## Screening crystals of space group Pm-3m for a given band gap

The aim is to find, among 9 crystals of space group Pm-3m, one with a band gap of 0.489 eV, within 0.050 eV. Candidates are calculated one after the other with LDA in FLEUR MaX-R8.1. Structural relaxation was done in advance, with PBEsol. The mean atomic mass of every candidate is already known and is listed below.

```
candidate,mean atomic mass (u)
Ca3SbN,51.20
Ca3BiN,68.64
BaSr3F8,46.01
Mg3SbH3,28.24
HfCo3C,73.46
Ca3PN,33.04
Ca3AsN,41.83
KAg3Br4,85.29
ZrHf3N4,85.34
```

Previous results on crystals of space group Pm-3m indicate that the band gap is mostly smaller when the mean atomic mass is higher. This trend directs the search.

The calculation for BaSr3F8 comes first and yields 6.308 eV.

Above target, so the next candidate is ZrHf3N4, with a higher mean atomic mass of 85.34 u. It gives 0.000 eV.

A straight line through the two latest results gives a mean atomic mass of about 82.29 u. KAg3Br4 comes nearest with 85.29 u, and its result is 0.497 eV.

The search ends with this crystal.